We looked for the isotropic strain that brings the volume per atom of HfN (rock salt) to 10.46 Å³, with a tolerance of 0.10 Å³, using PBE in the unnamed plane-wave code. The runs were limited to -5.99, -3.93, 0, +0.33 and +0.9 %, so no other settings were available to us.

The run at 0 % comes out at 11.76 Å³.
So far the value is too high. We know that a stretched lattice has more volume per atom, so the next step was -5.99 %, which gave 9.77 Å³.
Following a straight line through the two latest points, the target should be at roughly -3.91 %. At -3.93 %, the closest setting available, we get 10.43 Å³.
This is close enough to 10.46 Å³, and we are done after three runs.